Using r2SCAN in the unnamed code, we searched for the biaxial strain in the (0001) plane giving an in-plane stress of 8.5 GPa for CdSnO3 (R32), to within 0.9 GPa. The search was limited to the settings for which runs were possible, namely -3, -1.5, +1.5 and +3 %.

The search began at -3 %, with a result of -9.6 GPa. Because more stretching needs more tensile stress, and the value so far was too low, we moved to +1.5 %. It gave 4.6 GPa. From a straight line through the last two points, the target lay at about +2.7 %. The run at +3 %, the nearest setting, gave 8.8 GPa. That result lay close enough to the target of 8.5 GPa, so no further runs were made.

All runs are collected in the following table in the order they were carried out.

| strain (%) | in-plane stress (GPa) |
|---|---|
| -3 | -9.6 |
| 1.5 | 4.6 |
| 3 | 8.8 |